### Sheets that contain tin: looking for a chosen electron affinity

We look for a crystal with an electron affinity of 5.76 eV, give or take 0.07 eV, among 10 sheets that contain tin. The electron affinity is computed for one candidate after another, with optB86b-vdW in VASP. The geometries come from an earlier relaxation with PBE+D3(BJ).

The table below lists the band gap for each candidate, taken from earlier calculations.

```
candidate          form  band gap (eV)
SnSeS          3 layers            0.7
PtSnSe2S2  single layer            1.2
SnS2       single layer            1.5
SnO            3 layers            0.5
ZrSnS4         2 layers            0.2
GeSn3Se8       2 layers            0.3
GeSnSe4        2 layers            0.0
BaSnF4         2 layers            3.4
PtSnS4         2 layers            1.2
SnPbO2         4 layers            0.8
```

Earlier results for sheets that contain tin show that those with a larger band gap mostly have a smaller electron affinity, which helps choose where to look next.

First up is SnPbO2, with an electron affinity of 4.07 eV. Below the target. ZrSnS4 has a smaller band gap, 0.2 eV, and gives 6.50 eV. The linear estimate from the last two results is a band gap of about 0.4 eV. We take SnO, at 0.5 eV the nearest one left, and get 3.94 eV. Drawing a straight line through the last two points, the target should sit at a band gap near 0.3 eV. The closest remaining candidate is GeSn3Se8 at 0.3 eV, which gives 5.73 eV. This is the crystal we were looking for, so the search stops here.